Target: a band gap of 5.42 eV for LuAl2GaO6 (R3), to within 0.03 eV, by varying the biaxial strain in the (10-10) plane. Calculations were done with HSE06@PBE in GPAW. All structures were relaxed with PBE before these calculations. Only -1.2, 0, +1.2 and +2.4 % can be used as settings for the runs.

At 0 % the result is 5.63 eV.

Too high, but a single run gives no direction, so we added a run at +2.4 %. It gives 5.16 eV.

Linearly, the target should lie near +1.1 %. The closest setting available is +1.2 %, and it gives 5.40 eV.

Close enough to 5.42 eV, so the search is complete.